**Finding the biaxial strain in the (001) plane that gives GaInP2 (P-4m2) a chosen density**

Using VASP with LAK, we search for the biaxial strain in the (001) plane at which GaInP2 (P-4m2) reaches a density of 4.387 g/cm³, within 0.010 g/cm³. Calculations are available only at the following settings: -1.5, 0, +1.5 and +3 %.

The search begins at +1.5 %, where the result is 4.248 g/cm³. The value so far is too low. Since stretching a crystal usually lowers its density, the next setting should lie on the side this indicates, so we try 0 %. It gives 4.309 g/cm³. Taking the last two runs and joining them with a straight line, we expect the target at roughly -1.9 %. The closest available setting, -1.5 %, gives 4.390 g/cm³. The result lies within the tolerance, so no further runs are needed.